For Li2Te (antifluorite), we searched for the pressure at which the density equals 3.43 g/cm³ to within 0.01 g/cm³, using r2SCAN as implemented in GPAW. The setting can take only the values 0, 0.5, 1 and 1.5 GPa, and no other values were available for the calculations.

The first run, at 0 GPa, gives 3.38 g/cm³. Our value is too low. We know that pressure raises the density, so the next setting to try is 0.5 GPa, and it yields 3.44 g/cm³. With this, the target of 3.43 g/cm³ is met within the tolerance, and the search is finished after two runs.